Calculations with PBEsol in VASP 6.6.1 are used to find the biaxial strain in the (001) plane at which the volume per atom of AlIn7As8 (Pmm2) matches 28.48 Å³, with a tolerance of 0.05 Å³. Runs were possible at 0, +1.5, +3 and +4.5 % only, and the discussion below is confined to these settings.

Beginning at +3 %, the first run returns 28.18 Å³.

At +4.5 %, the calculation gives 28.46 Å³. This setting was selected because the preceding value was too low and because stretching a crystal usually gives it more volume.

This is sufficiently close to the target value of 28.48 Å³, and the search ends here.